Data on MgZnO2 (P3m1): band gap versus biaxial strain in the (11-20) plane

This section follows a search for the biaxial strain in the (11-20) plane that brings the band gap of MgZnO2 (P3m1) to 1.75 eV, with a tolerance of 0.01 eV, based on revPBE+D3(BJ) runs in GPAW 26.7.0. The geometries were taken from an earlier relaxation with PBEsol. Runs are available at 0, +1, +2 and +3 % and at no other settings, which means the setting in question can only be one of these.

The search begins at 0 %, where the result is 1.88 eV.

The first run sat at one end of the available settings, and its value came out too high. That left settings on one side only, so the search moved to +2 %, which gave 1.75 eV.

That is close enough to 1.75 eV to fall within the tolerance, and no further runs were needed.